**Data on crystals of three elements: selection by volume per atom**

Sought: a crystal among 12 crystals of three elements whose volume per atom is 10.8 Å³, within 0.7 Å³. The volume per atom is obtained with MACE-MPA-0 in MACE, for one candidate at a time. For all candidates, the mean atomic mass is known beforehand. The values are listed below.

| candidate | structure | mean atomic mass (u) |
|---|---|---|
| Pb5Se2S3 | R-3m | 129 |
| Si6GeC | Pm | 32 |
| Nb5Cu4Si4 | I4/m | 64 |
| Mn4ZnO8 | C2/m | 32 |
| NaFe2O3 | P-3m1 | 30 |
| ZnFe3C | Pm-3m | 49 |
| CoNiW2 | P4/mmm | 121 |
| GeSn5N8 | Pm | 56 |
| Sn3Se2O4 | C2 | 64 |
| BiSbSe3 | Immm | 114 |
| Y3SbP2 | Immm | 75 |
| NaBiO2 | C2/m | 66 |

A trend known from earlier results for crystals of three elements was used: a higher mean atomic mass mostly goes with a larger volume per atom.

For the first candidate, NaBiO2, a value of 17.9 Å³ is found.

A crystal with a lower mean atomic mass is required, as the last value is too high. NaFe2O3, whose mean atomic mass is 30 u, yields 11.2 Å³.

The target of 10.8 Å³ is matched within the tolerance by this crystal, and the search was closed after two runs.